### W (bcc): setting the mean nearest-neighbour distance by way of the share of W replaced by Ta

Here the task is to find which share of W replaced by Ta gives W (bcc) a mean nearest-neighbour distance of 2.73 Å, within 0.01 Å, and PBEsol calculations in GPAW do the work. What we have to work with is a fixed set of settings, namely 0, 25, 50, 75 and 100 %.

We start at 25 %, which gives 2.75 Å. Too high, but one run alone doesn't show the direction, so we try 0 % next and get 2.73 Å. That is within the tolerance of the target, so the search stops here.